### Searching crystals that contain sulfur for a given band gap

Target: a band gap of 2.150 eV, with a tolerance of 0.050 eV, from a pool of 8 crystals that contain sulfur. We calculate candidates one by one with revPBE+D3(BJ) in GPAW 26.7.0. The crystal structures were relaxed beforehand with PBE, a different method from the one used here. We already have the mean atomic mass of each candidate, shown below.

| candidate | structure | mean atomic mass (u) |
|---|---|---|
| AlAgS2 | I-42d | 50 |
| BeS | wurtzite | 21 |
| Sn2TeS3 | Imm2 | 77 |
| Ca3Se2S | P-6m2 | 52 |
| AlInCu2S4 | P-3m1 | 50 |
| ZnS | P6_3mc | 49 |
| Al2GaInS6 | R3 | 43 |
| LuAlGa2S6 | R3 | 53 |

Among crystals that contain sulfur, a higher mean atomic mass has mostly gone with a smaller band gap in earlier results. That guides which candidate we try.

1. The first calculation, for AlInCu2S4, gives a band gap of 1.264 eV.
2. The result falls short, so we pick ZnS, whose mean atomic mass is lower at 49 u. We get 2.140 eV.

This is the crystal we were after, found after two runs.